## Ba2ZrSnO6 (P4/mmm): pressure required for a given lattice parameter a

Target: a lattice parameter a of 5.86 Å within 0.01 Å for Ba2ZrSnO6 (P4/mmm). Variable: pressure. Calculations: PBE, VASP 6.6.1. Restriction: the setting is limited to 0, 3, 6 and 12 GPa.

At 0 GPa, the first run gives 5.94 Å. The value is too high. Given that pressure usually shortens the lattice parameters, the appropriate next setting is 6 GPa. The run with 6 GPa gives 5.86 Å. The result lies within the tolerance around the target 5.86 Å. The search stops after two runs.